**Screening of crystals that contain oxygen by transverse speed of sound**

The aim is to find, among 10 crystals that contain oxygen, one with a transverse speed of sound of 3.55 km/s within 0.06 km/s. Candidates are calculated one after the other with PBE in Quantum ESPRESSO.

The following table gives each candidate with its volume per atom, taken from earlier calculations.

| candidate | volume per atom (Å³) |
|---|---|
| ZnIn2O4 (spinel) | 13.1 |
| In2MoO6 (P4_2/mnm) | 12.7 |
| Al2O3 (R-3c) | 8.8 |
| ZrTiPb2O6 (P4mm) | 14.3 |
| Cs3NbO8 (I-42m) | 20.0 |
| Sr4SeO3 (Pm-3m) | 21.7 |
| TiCd2SnO6 (R3) | 12.9 |
| SnO2 (rutile) | 12.5 |
| BaTiO3 (R3m) | 13.5 |
| MgZn4CdO6 (Cm) | 13.0 |

For crystals that contain oxygen, earlier results indicate that the transverse speed of sound is mostly lower where the volume per atom is larger. The choice of candidates follows this.

We start with In2MoO6, which gives 3.31 km/s. This lies below the target. With its smaller volume per atom of 12.5 Å³, SnO2 is calculated next and gives 3.57 km/s. With a result inside the tolerance, this is the crystal sought, found after two runs.